The task is to find which of 16 crystals of space group Cm has a density of 3.97 g/cm³, within 0.10 g/cm³. The density is calculated for one candidate at a time with PBE in SIESTA 5.4.2.

The table below gives the known mean atomic mass of every candidate.

| candidate | mean atomic mass (u) |
|---|---|
| TiCrCN | 31.47 |
| B4PN3 | 14.53 |
| Si3Ge2Sn | 58.04 |
| ZnCd4SeS4 | 72.22 |
| SiSnPb | 118.00 |
| AlB5Sb6 | 67.63 |
| Al3InO6 | 29.18 |
| Ta5WN3 | 125.62 |
| Al4In4SbAs3P4 | 64.85 |
| Fe3NiP4 | 43.77 |
| Mo3Si5Ge | 55.66 |
| GaInSbP | 84.32 |
| Zn3Cd2SeS4 | 62.82 |
| ScAlInN3 | 38.13 |
| ScAl2GaO6 | 26.46 |
| Mg2SiGeO6 | 24.53 |

Among crystals of space group Cm, a higher mean atomic mass has in earlier results mostly gone with a higher density, and the choice is made accordingly. Starting with Mg2SiGeO6, the calculated density is 3.73 g/cm³. The result is too low. The next candidate therefore has a higher mean atomic mass: Al3InO6, at 29.18 u, which gives 4.67 g/cm³. With the value too high, the next choice is ScAl2GaO6, whose mean atomic mass of 26.46 u is lower. The calculation gives 3.99 g/cm³. The result agrees with the target of 3.97 g/cm³ within the tolerance, and this crystal is therefore the one that was sought.